# Target electron affinity of WMoSe2S2 (single layer): scan over biaxial strain in its plane

We searched for the biaxial strain in its plane that brought the electron affinity of WMoSe2S2 (single layer) to 4.311 eV, within 0.020 eV, using optB86b-vdW calculations in VASP 6.6.1. The geometries came from an earlier relaxation with PBE. The available settings were 0, +0.75, +1.5 and +2.25 %, and no runs were made at other values.

Starting at 0 %, the calculation returned 4.156 eV. The first result, obtained at the end of the available range, was too low. Only one direction was left to search, and +0.75 % was tried next. It gave 4.247 eV.

A straight line through the last two runs reached the target at about +1.28 %. The nearest available setting was +1.5 %, which gave 4.345 eV. The target of 4.311 eV lay between the results for +0.75 % and +1.5 %, but neither came within the tolerance. The closest was +1.5 %, with 4.345 eV. A straight line between the two results reached the target at about +1.24 %.

The following table records every run, in the sequence in which it was done.

| strain (%) | electron affinity (eV) |
|---|---|
| 0 | 4.156 |
| 0.75 | 4.247 |
| 1.5 | 4.345 |